Searching among crystals of space group Imm2 for a crystal with a chosen Grüneisen parameter

Which of 13 crystals of space group Imm2 has a Grüneisen parameter of 0.432, to within 0.020? The Grüneisen parameter is calculated for one candidate after another with PBEsol in VASP.

From earlier calculations, shear modulus is already known for each candidate:

| candidate | shear modulus (GPa) |
|---|---|
| Ga3Sb2P | 36.67 |
| Al2InP3 | 40.79 |
| In3Sb2P | 23.59 |
| Ga2InSb3 | 26.33 |
| In3AsP2 | 30.34 |
| Mg4H5F3 | 38.15 |
| AlIn2As3 | 30.52 |
| Al3Sb2P | 33.11 |
| B3P2N | 190.09 |
| AlNiCu | 51.98 |
| MgCd2S3 | 17.68 |
| ZnCd2S3 | 21.86 |
| Ga2InAs3 | 35.89 |

For crystals of space group Imm2, earlier results indicate that Grüneisen parameter is mostly larger where shear modulus is higher. The search uses this to pick candidates. The first candidate is Al2InP3, with a Grüneisen parameter of 0.500. Since the result is too high, Al3Sb2P is chosen next for its lower shear modulus of 33.11 GPa, and it gives 0.481. Since the result is above the target, Ga2InSb3 is chosen next for its lower shear modulus of 26.33 GPa. Its result is 0.684. The result for Ga2InSb3 moved away from the target, against the rule of thumb, so shear modulus is not all that counts. The search goes on. Since the result is above the target, MgCd2S3 is chosen next for its lower shear modulus of 17.68 GPa. Its result is 0.430. This crystal is the one that was looked for, and the search ends here.